## Crystals that contain aluminium with a given minimum direct gap

Among 14 crystals that contain aluminium, one with a minimum direct gap of 7.97 eV within 0.20 eV is sought. mBJ calculations in VASP treat one candidate at a time. The crystal structures were relaxed beforehand with PBEsol.

The candidates and their mean atomic masses, known in advance:

| candidate | structure | mean atomic mass (u) |
|---|---|---|
| AlGaIn2O6 | Imm2 | 42.23 |
| GaAlP2 | P3m1 | 39.66 |
| Al2HgTe4 | I-4 | 109.28 |
| AlGaIn2Se6 | P1 | 80.02 |
| AlBN2 | Pmn2_1 | 16.45 |
| Y6ScAlN8 | C2/m | 44.84 |
| GaAlP2 | P-4m2 | 39.66 |
| AlGaO3 | R3c | 28.94 |
| ScAl2InO6 | Imm2 | 30.97 |
| AlHO2 | Pmn2_1 | 15.00 |
| Al3BiO6 | Pm | 38.59 |
| YAl2InN4 | I-4 | 39.21 |
| ScAlN2 | Pmmn | 24.99 |
| Al5InSb6 | Pm | 81.69 |

The candidates are crystals that contain aluminium. Earlier results for crystals that contain aluminium indicate that a higher mean atomic mass mostly comes with a smaller minimum direct gap, and this guides which candidate is tried.

Starting with ScAlN2, the calculated minimum direct gap is 1.88 eV. Below target, so a lower mean atomic mass is needed. AlHO2, at 15.00 u, gives 7.86 eV. The value lies within the tolerance, so this crystal is the answer to the search.